# Finding the biaxial strain in the (100) plane that gives SnO2 (rutile) a chosen minimum direct gap

This record follows a search for the biaxial strain in the (100) plane that brings the minimum direct gap of SnO2 (rutile) to 2.55 eV, within 0.02 eV. All runs used HSE06 in the unnamed code. Results can be looked up for the settings 0, +1, +2 and +3 %, but not for any intermediate setting.

The first run, at 0 %, gives 2.93 eV. The first run was made at an extreme setting, and the result was above the target. Only one side of the range is left to try. With +2 % the value is 2.68 eV. A straight line through the last two runs reaches the target at about +3.0 %. The nearest setting available is +3 %, which gives 2.56 eV. With this result the target of 2.55 eV is met, and the search ends.